Calculations at the PBEsol level with VASP 6.6.1 were used to find the biaxial strain in the (0001) plane for which the band gap of K5AgS3 (P-62m) equals 1.125 eV to within 0.006 eV. The available settings are restricted to -3, -1.5, 0, +1.5 and +3 %.

The first calculation, performed at +3 %, yielded 1.067 eV. The first run was performed at an end of the range of settings and fell short of the target. The remaining candidates therefore lay on one side only, and the calculation was repeated with 0 %, giving 1.136 eV. The target lies between the results at 0 % and +3 %, so +1.5 % was chosen next. It gave 1.106 eV. The target of 1.125 eV falls between the results obtained with 0 % and +1.5 %, which are neighbouring settings, yet neither result lies within the tolerance. The nearer value, 1.136 eV, corresponds to 0 %. An estimate of approximately +0.5 % is obtained by linear interpolation.